Sought: the biaxial strain in the (100) plane that brings the mean nearest-neighbour distance of PtIrSi2 (P2_1/m) to 2.3987 Å, within 0.0010 Å. Each run uses PBEsol in VASP. The choice is limited to -1.5, -0.75, 0, +0.75 and +1.5 %, since calculations are possible at these settings and at no others.

Starting at 0 %, the result is 2.4081 Å. It is known that stretching a crystal usually moves its atoms apart. Because the current value is too high, the next run used -1.5 % and obtained 2.3948 Å. A straight line through the last two runs reaches the target at about -1.06 %. The nearest available setting, -0.75 %, gives 2.4015 Å. The search ends without a match. The target of 2.3987 Å lies between the results for -1.5 % and -0.75 %, which are adjacent settings, yet both miss the tolerance. Of the two, -0.75 % comes closest with 2.4015 Å. Linear interpolation puts the target near -1.06 %.